At what share of Si replaced by Sn does the density of La2AuPt3Si4 (Amm2) reach 11.20 g/cm³, within 0.04 g/cm³? Calculations with PBEsol in the unnamed plane-wave code answer this. The choice of setting is limited to 0, 25, 50, 75 and 100 %.

First run: 10.74 g/cm³ at 50 %. The result is too low. With only one point, the direction is unknown. A second run at 100 % gives 11.21 g/cm³. This lies close enough to the target of 11.20 g/cm³. The search stops after two runs.